# Reaching a set strain normal to the plane in V3Co (Pm-3n) by changing the biaxial strain in the (110) plane

For V3Co (Pm-3n), which biaxial strain in the (110) plane brings the strain normal to the plane to −1.60 %, within 0.20 %? We calculate it with PET-OMat-S, using UPET. The available runs are at -2, -1, +1 and +2 % only.

The first run, at +1 %, gives −0.85 %. We are too high at the moment. We know that a crystal that is stretched in a plane usually gets thinner across it. That points to +2 %, which gives −1.66 %.

That is within the tolerance, so the search stops here. Between the runs, a setting of about +1.93 % would hit −1.60 % exactly.